## Finding the biaxial strain in the (001) plane that gives YSc2In2N5 (Immm) the wanted mean nearest-neighbour distance

For YSc2In2N5 (Immm), we look for the biaxial strain in the (001) plane at which the mean nearest-neighbour distance comes to 2.283 Å, allowing 0.002 Å either way. We use MACE-MPA-0+D3(BJ) in MACE for each calculation. Only the settings -0.8, 0, +0.8 and +1.6 % can be used for the runs, so we have to pick from this list.

The calculation at +1.6 % comes first and gives 2.288 Å. The value so far is too high. Since stretching a crystal usually moves its atoms apart, the next run uses 0 %, and it gives 2.271 Å. A linear estimate based on the last two runs points to about +1.13 %. At +0.8 %, the nearest available setting, the result is 2.280 Å. So the search ends without a match. The target, 2.283 Å, lies between the results of the neighbouring settings +0.8 % and +1.6 %, and neither is close enough. Of the two, +0.8 % comes closest with 2.280 Å. If we join the two results with a straight line, it crosses the target at about +1.10 %.